This page records a search for the biaxial strain in the (0001) plane that brings the minimum optical phonon frequency of Ni2AsP (P-6m2) to 123 cm⁻¹ (tolerance 1 cm⁻¹), using PET-OMAD-S in UPET 0.3.1. Runs are possible at 0, +1, +2 and +3 % and at no other settings.

Starting at 0 %, I get 131 cm⁻¹. The next run uses +1 % and gives 123 cm⁻¹. I chose it because the first run, made at the extreme setting, gave a result that was too high, so only settings on one side were left. This lies within the tolerance, which ends the search after two runs.